## Finding a crystal with a chosen density among crystals that contain tellurium

Among 15 crystals that contain tellurium, one with a density of 3.50 g/cm³ is wanted, to within 0.10 g/cm³. The density is obtained for each candidate in turn with PBE, using VASP. The search is guided by the mean atomic mass, known for all candidates and given below.

```
candidate    structure  mean atomic mass (u)
BeCd2Te3            P1                102.77
Mg3Te2           P-3m1                 65.62
NaTe2           C222_1                 92.73
Sr2TeO           P-6m2                 79.71
TeS2F2          I4/mmm                 45.94
Be7Te           I4/mmm                 23.84
Si5Te            F-43m                 44.67
Be3CdTe4         P-4m2                 81.23
ZrIn2Te2        P4/mmm                115.21
Sc2GeTe2        I4/mmm                 83.55
TiTe2         P6_3/mmc                101.02
Mg3Cd2Te5           P1                 93.57
GeSb2Te4        I4/mmm                118.08
PbTe       zinc blende                167.40
CdTeSe4         P6/mmm                 92.65
```

Earlier results for crystals that contain tellurium show that those with a higher mean atomic mass mostly have a higher density. This trend, which holds for crystals that contain tellurium, guides the choice of candidates.

The search starts with CdTeSe4, which gives 6.36 g/cm³. The value is too high. A crystal with a lower mean atomic mass is taken next, Be7Te (23.84 u), and gives 2.31 g/cm³. A linear estimate from the last two results places the target at a mean atomic mass of about 44.06 u. The nearest remaining candidate is Si5Te, at 44.67 u, which yields 4.24 g/cm³. The search was closed after three runs without a match. On the results so far and the rule guiding the search, the crystal sought should have a mean atomic mass between 23.84 u and 44.67 u, yet none of the untried candidates falls within that interval. The closest value found was that of Si5Te, at 4.24 g/cm³.